Which of 14 crystals of space group Cm has a maximum zone-centre phonon frequency without LO shift of 252.77 cm⁻¹, within 20.00 cm⁻¹? We answer this one candidate at a time. Each calculation uses PET-OMAD-S in UPET. Each candidate's bulk modulus was calculated before. The values are listed here.

```
candidate     bulk modulus (GPa)
Al3GaSbAs3                    62
Si3Ge3Pb2                     56
Tl2CdSnSb4                    38
TaNbN                        248
Zn2Cd3Se2S3                   61
Ti4Al3Mo                     121
Cd4TeSe2S                     50
AlGaIn4P6                     70
CdPb4Te2Se3                   49
Zn3CdS4                       71
Ga3In3Sb4As2                  47
TaSi2Ge2C                    114
W2GeSn3                      148
Si3Ge5Sn2                     63
```

Among crystals of space group Cm, a higher bulk modulus mostly goes with a higher maximum zone-centre phonon frequency without LO shift. Earlier results show this. We use it to pick the next candidate. First candidate: TaNbN, with a maximum zone-centre phonon frequency without LO shift of 594.81 cm⁻¹. The value is too high. We choose W2GeSn3, whose bulk modulus is lower, at 148 GPa. It returns 232.78 cm⁻¹. This crystal is the one we were looking for. The search ends.